Which biaxial strain in the (0001) plane gives TiMnO3 (R3c) the wanted maximum atomic spin moment

The task is to find the biaxial strain in the (0001) plane at which TiMnO3 (R3c) has a maximum atomic spin moment of 4.563 μB, to within 0.005 μB. The calculations use LDA in CP2K. The crystal structures were relaxed with r2SCAN before these calculations. The choice of settings is limited to -2.4, -1.6, -0.8 and 0 %.

Starting at −1.6 % gives 4.502 μB. Since the value is too low and the direction is unknown, we try 0 %. This gives 4.560 μB. The value is close enough to the target, so the search ends after two runs.